To find the biaxial strain in the (11-20) plane that gives LiSbO3 (R-3) a mean nearest-neighbour distance of 2.052 Å within 0.002 Å, I ran PBE calculations in CP2K. Settings other than -4.5, -3, -1.5 and 0 % cannot be run.

I started at −1.5 %, which gives 2.038 Å.

The value so far is too low. Since stretching a crystal usually moves its atoms apart, the next run was 0 %, which gave 2.051 Å. That is within the tolerance of the target, so the search ends here.